Runs with PBEsol in VASP 6.6.1 were made to find the biaxial strain in its plane at which TaNbPdS6 (single layer) had a work function of 5.610 eV, within 0.005 eV. The workflow allowed runs at 0, +1, +2 and +3 % and at no other settings.

A first calculation was made at 0 %. The result was 5.561 eV. The first run sat at one end of the range of settings and fell short of the target. With settings left on one side only, +2 % was chosen next. It gave 5.612 eV. The tolerance was met at this point, and the search ended. Interpolated between the runs, the setting for exactly 5.610 eV was about +1.92 %.